## Biaxial strain in the (001) plane required for a target minimum optical phonon frequency of KLaRu2O6 (Amm2)

The biaxial strain in the (001) plane is sought at which KLaRu2O6 (Amm2) has a minimum optical phonon frequency of 97.14 cm⁻¹ within 1.00 cm⁻¹. Each run is a PBEsol calculation in the unnamed code. Runs can be performed at 0, +1.5, +3 and +4.5 % and at no other setting.

The search begins at +3 %, giving 100.10 cm⁻¹. The result exceeds the target, and one run cannot show the way, so a run at +4.5 % follows. It yields 93.94 cm⁻¹. No setting meets the tolerance. The target 97.14 cm⁻¹ lies between the results for +3 % and +4.5 %, but neither is close enough. The nearest is +3 %, with 100.10 cm⁻¹. Linear interpolation reaches the target at about +3.7 %.